Among 13 crystals that contain caesium, one with a band gap of 2.7 eV, within 0.2 eV, was sought. Candidates were calculated one after another with PBE+D3(BJ), using CP2K. Before these calculations, all structures had been relaxed with PBEsol. The mean atomic mass was already known for each candidate and is listed below.

```
candidate   structure  mean atomic mass (u)
Cs6CuAuO2       P-6m2                   109
Cs3La2LuS6       C2/m                    87
Cs2AuSbCl6     P4/mmm                    80
Cs2AuSbI6      P4/mmm                   135
CsCNO            Pnma                    44
Cs2SiSe3         C2/m                    88
CsSeCN           Pnma                    59
Cs2AuSbBr6     P4/mmm                   106
Cs2SnCl6        Fm-3m                    66
Cs2NaInI6      P4/mmm                   117
Cs3LaLu2S6       C2/m                    90
CsKH2F4          I422                    31
Cs2SiAs2         Ibam                    89
```

Earlier results for crystals that contain caesium showed that those with a higher mean atomic mass mostly had a smaller band gap, and this guided the choice of candidates.

The first candidate was CsCNO, whose band gap came out as 4.6 eV. The result was too high, so a crystal with a higher mean atomic mass was taken next: Cs2SnCl6, whose mean atomic mass is 66 u. It gave 2.7 eV. This was the crystal sought, and the search ended after two runs.